# Searching among crystals of space group Cm for a given minimum optical phonon frequency

Here we search 11 crystals of space group Cm for a minimum optical phonon frequency of 92.01 cm⁻¹, allowing 5.00 cm⁻¹ either way. Every calculation is an r2SCAN run in the unnamed code, made for one candidate before moving on. We begin with the volume per atom of each candidate, known from previous calculations and set out below.

| candidate | volume per atom (Å³) |
|---|---|
| ZnCd3HgTe5 | 33.85 |
| CaMg2ZnCd2Se6 | 27.89 |
| Ga4SbAsP2 | 22.88 |
| AlGaInN3 | 12.27 |
| AlGaIn2N4 | 13.04 |
| YAlGa4N6 | 12.15 |
| ZnCd3HgS5 | 24.22 |
| MgCd5S6 | 24.90 |
| ZnCd3HgSe5 | 27.64 |
| In4SbP3 | 27.91 |
| Zn2CdTe2S | 27.20 |

For crystals of space group Cm, earlier results indicate that the minimum optical phonon frequency is mostly lower where the volume per atom is larger. We let this steer the search.

For the first candidate, ZnCd3HgS5, we obtain a minimum optical phonon frequency of 26.67 cm⁻¹. The result is below the target. The next candidate should have a smaller volume per atom, and AlGaIn2N4, at 13.04 Å³, gives 94.84 cm⁻¹. AlGaIn2N4 meets the target with 94.84 cm⁻¹, after two runs.